**The pressure at which ZrH2 (I4/mmm) reaches a given basal-plane Drude plasma energy**

For ZrH2 (I4/mmm), the basal-plane Drude plasma energy should be 3.708 eV, within 0.020 eV. Which pressure gives this? PBE calculations in VASP 6.6.1 are used to find out. The choice of setting is limited to 0, 4, 8 and 16 GPa.

First run: 0 GPa. Result: 3.588 eV.
The first value was too low, and it came from an end setting. Only one direction is open. The next run uses 8 GPa and gives 3.777 eV.
A straight line through the last two runs reaches the target at about 5.1 GPa. The nearest available setting is 4 GPa. It gives 3.697 eV.
The value lies within the tolerance, so we stop.